**Matching a desired minimum direct gap within a set of crystals that contain tantalum**

Among 12 crystals that contain tantalum, one with a minimum direct gap of 4.5 eV (tolerance 0.1 eV) is sought. Candidates are calculated one after the other with PBEsol in SIESTA. Structural relaxation had been done separately, with HSE06, prior to the calculations reported here.

To guide the choice, the table below gives the known mean atomic mass of every candidate.

```json
[
  {"candidate": "LiTaO3 (R3c)", "mean atomic mass (u)": 47.18},
  {"candidate": "Ba2TaAsO6 (Fm-3m)", "mean atomic mass (u)": 62.65},
  {"candidate": "Ba2LaTaO6 (R-3)", "mean atomic mass (u)": 69.05},
  {"candidate": "ScTaPb2O6 (Fm-3m)", "mean atomic mass (u)": 73.63},
  {"candidate": "ScTaPb2O6 (P2_1/c)", "mean atomic mass (u)": 73.63},
  {"candidate": "Ta2O5 (C2/m)", "mean atomic mass (u)": 63.13},
  {"candidate": "Ba2TaBiO6 (R-3)", "mean atomic mass (u)": 76.06},
  {"candidate": "Li3TaO4 (I-43m)", "mean atomic mass (u)": 33.22},
  {"candidate": "Ba2LaTaO6 (C2/m)", "mean atomic mass (u)": 69.05},
  {"candidate": "ScTaPb2O6 (I4/m)", "mean atomic mass (u)": 73.63},
  {"candidate": "Ba2ScTaO6 (Fm-3m)", "mean atomic mass (u)": 59.66},
  {"candidate": "LaTaO4 (Cmc2_1)", "mean atomic mass (u)": 63.98}
]
```

Since earlier results for crystals that contain tantalum show that a higher mean atomic mass mostly goes with a smaller minimum direct gap, the mean atomic mass serves as a guide in this search. A first calculation, for Ba2ScTaO6, yields 3.0 eV. This is too low, so a crystal with a lower mean atomic mass is next: Li3TaO4, whose mean atomic mass is 33.22 u. It gives 4.5 eV. The search is complete after two runs, with this crystal as the result.